**Worked example: searching crystals of four elements for a given effective hole mass**

Problem: which of 11 crystals of four elements has an effective hole mass of 1.72 mₑ, within 0.06 mₑ? The effective hole mass is calculated for one candidate at a time with r2SCAN+D3(BJ) in the unnamed code.

From earlier calculations we already have the minimum direct gap for every candidate:

| candidate | structure | minimum direct gap (eV) |
|---|---|---|
| Cu6Hg3As4S12 | R3 | 0.607 |
| Al3Ga2InP6 | P31m | 2.132 |
| Zn4Te2SeS | P3m1 | 0.994 |
| ZnGa2SiO6 | I4/m | 1.522 |
| Hf4PtSe8S2 | P3m1 | 1.216 |
| Zn4CdTe4Se | Imm2 | 1.601 |
| Zr2Hf3Se7S3 | P3m1 | 1.324 |
| Bi3SbTe3Se3 | Cm | 0.412 |
| GaIn3Se3S | P3m1 | 0.965 |
| ZrHf2TiO8 | I-4 | 4.054 |
| ZrHfSn2S8 | Pm | 1.585 |

Since earlier results for crystals of four elements show that a larger minimum direct gap mostly comes with a larger effective hole mass, the minimum direct gap serves as a guide. A first calculation on Hf4PtSe8S2 returns 1.64 mₑ. To bring the value up, the next candidate has a larger minimum direct gap: Zr2Hf3Se7S3 (1.324 eV). It returns 0.30 mₑ. Contrary to expectation, Zr2Hf3Se7S3 takes us further from the target, a sign that minimum direct gap is not all that counts. We continue searching. As the value falls short of the target, the next candidate should have a larger minimum direct gap. This is ZrHf2TiO8, at 4.054 eV, which gives 1.67 mₑ. Here we have found the crystal in question, and no further run is needed.